Search among crystals of space group R3m for a target Debye temperature

Sought is a crystal among 10 crystals of space group R3m whose Debye temperature is 427.48 K (within 10.00 K). Candidates are calculated one after the other with PET-OMAD-S, using UPET 0.3.1.

For reference, mean nearest-neighbour distance is listed below for all candidates, taken from calculations made earlier.

```
candidate    mean nearest-neighbour distance (Å)
In5As2P2N                                 2.4504
YScN2                                     2.1269
YSc2GaN4                                  2.2349
Al2AsP                                    2.3919
Ca4In4SbAs3                               2.8599
HgBiAs                                    2.8768
Ga7SbAs5P                                 2.4428
In4SbAs2P                                 2.6277
In4BSb4As                                 2.6044
AlGa3P3N                                  2.1319
```

The candidates were chosen with the help of a trend seen in earlier results for crystals of space group R3m: where the mean nearest-neighbour distance is larger, the Debye temperature is mostly lower. The search is started with YSc2GaN4. Its Debye temperature is found to be 596.68 K. Since the value is too high, a larger mean nearest-neighbour distance is looked for. In4BSb4As (2.6044 Å) is chosen and gives 204.40 K. Fitting a straight line to the last two results gives a mean nearest-neighbour distance of about 2.3943 Å. So Al2AsP is next, at 2.3919 Å. Its result is 422.05 K. This crystal matches the target of 427.48 K within the tolerance and is taken as the result of the search.